# Effect of strain along [0001] under uniaxial stress on the uniaxial stress of Ga3InO6 (R3)

At what strain along [0001] under uniaxial stress does the uniaxial stress of Ga3InO6 (R3) come to 1.6 GPa, within 0.3 GPa? Calculations with PET-OMAD-S in UPET answer this. The runs are restricted to -1.5, -0.75, +0.75 and +1.5 %.

Run one, at +1.5 %, gives 3.5 GPa. The result is too high, and because more stretching needs more tensile stress, the correction points toward -0.75 %. The run there gives -1.6 GPa. A straight line through the last two runs reaches the target at about +0.66 %, and the nearest available setting, +0.75 %, gives 1.8 GPa. This is within the tolerance of the target, and the search ends.